Matching a wanted volume per atom for ReMo3Se4S4 (P3m1) by adjusting the pressure

Target: a volume per atom of 17.93 Å³ for ReMo3Se4S4 (P3m1), give or take 0.05 Å³. The setting to find is the pressure. Calculations are done with PBE+D3(BJ) in GPAW. The available settings are 0, 1, 2 and 4 GPa. There are no runs at any other setting.

The first run is at 0 GPa and gives 18.25 Å³. Current value: too high. The physics says that pressure lowers the volume per atom, so the next setting is 1 GPa, and it yields 17.92 Å³. This lies within the tolerance of the target, and the search is done.